# Setting the Debye temperature of BP (zinc blende) through the choice of share of P replaced by N

Target: a Debye temperature of 1460.0 K for BP (zinc blende), give or take 40.0 K. The setting to find is the share of P replaced by N. Calculations are done with PBEsol in VASP. The available settings are 0, 33.3, 66.7 and 100 %. There are no runs at any other setting.

The first run is at 100 % and gives 1902.4 K. We started at one end of the settings and landed too high. So the search continues on the only side left, with 33.3 %, giving 1197.8 K. A straight line through the last two runs reaches the target at about 58 %. The nearest available setting is 66.7 %, which gives 1446.4 K. That is close enough to 1460.0 K, within the tolerance, so the search ends after three runs.